The aim here is to find the biaxial strain in the (001) plane at which Na3AgO (Pm-3m) has a maximum zone-centre phonon frequency without LO shift of 398.8 cm⁻¹, to within 3.0 cm⁻¹, using PBEsol in VASP. Runs are only possible at the following settings: -2.4, -1.6, -0.8 and 0 %.

A first calculation at -1.6 % yields 379.0 cm⁻¹. Since the result is too low and the direction is not yet known, a second run at 0 % is needed. It yields 343.0 cm⁻¹.

From a linear estimate based on the last two runs, the target lies at about -2.48 %. Running at -2.4 %, the nearest available setting, yields 398.8 cm⁻¹. This is close enough to the target of 398.8 cm⁻¹, within the tolerance, and the search ends after three runs.